On locating a prescribed net spin moment per atom among crystals of four elements

A net spin moment per atom of 0.08 μB, within 0.02 μB, is to be found among 11 crystals of four elements. Calculations with PBEsol in GPAW 26.7.0 are carried out for one candidate at a time.

The table below lists the mean nearest-neighbour distance of the candidates, as obtained in earlier calculations.

```
candidate           mean nearest-neighbour distance (Å)
AlFeNi3Pd3 (P-4m2)                                2.576
BaMnPF (P4/nmm)                                   2.421
Sr2TiMnO6 (Fm-3m)                                 2.062
TiCuPbH6 (F-43m)                                  1.846
VCuCl2F (P2/m)                                    2.224
V2CoNiSi2 (R3m)                                   2.322
HfTi2TaO8 (Cmmm)                                  1.994
FeCoNiPt (Pmmm)                                   2.548
Sc2FeBiO6 (Cm)                                    1.938
MnIn2AgSe4 (I-42m)                                2.532
LiVGaS4 (Imma)                                    2.360
```

The selection makes use of the observation, from earlier results for crystals of four elements, that a larger mean nearest-neighbour distance is mostly accompanied by a larger net spin moment per atom.

The search begins with VCuCl2F, and its net spin moment per atom is found to be 0.60 μB. This result is too high, so a crystal with a smaller mean nearest-neighbour distance is taken next: Sc2FeBiO6, with a mean nearest-neighbour distance of 1.938 Å. It gives 0.50 μB. A crystal with a smaller mean nearest-neighbour distance is needed because the last value is too high. The choice falls on TiCuPbH6 (mean nearest-neighbour distance 1.846 Å), which gives 0.07 μB. Since this value lies within the tolerance, the crystal is identified as the one that was sought, three runs having been made in all.